Selection from crystals that contain vanadium by elastic constant C11

The task is to find, among 11 crystals that contain vanadium, a crystal with an elastic constant C11 of 470.4 GPa, within 10.0 GPa. Candidates are calculated one at a time with r2SCAN in the unnamed plane-wave code. The table lists the formation energy of the candidates, as obtained in earlier calculations.

```
candidate  structure  formation energy (eV/atom)
NbVMo           I4mm                      -0.068
TaV3C4         Pm-3m                      -0.583
TaVC            P3m1                      -0.614
TiVC2         P4/mmm                      -0.804
VAg3          P4/mmm                       0.153
ZrVWC2           R3m                      -0.468
NbVCS            R3m                      -0.862
TaV2N3           R32                      -1.329
Ti2VC2N         I4mm                      -1.191
V4SiC3      P6_3/mmc                      -0.610
TiVMoC2          R3m                      -0.596
```

In earlier results for crystals that contain vanadium, the elastic constant C11 is mostly lower when the formation energy is higher. This relation is used to select the next candidate.

1. The search starts with VAg3, which gives 127.8 GPa.
2. Too low. Moving to a lower formation energy, the next candidate is TiVC2 (-0.804 eV/atom), with a result of 565.3 GPa.
3. A straight line through the last two results puts the target at a formation energy of about -0.596 eV/atom. Of the remaining candidates, TiVMoC2 comes nearest (-0.596 eV/atom) and gives 467.7 GPa.

The search ends here, since this crystal meets the target within the tolerance.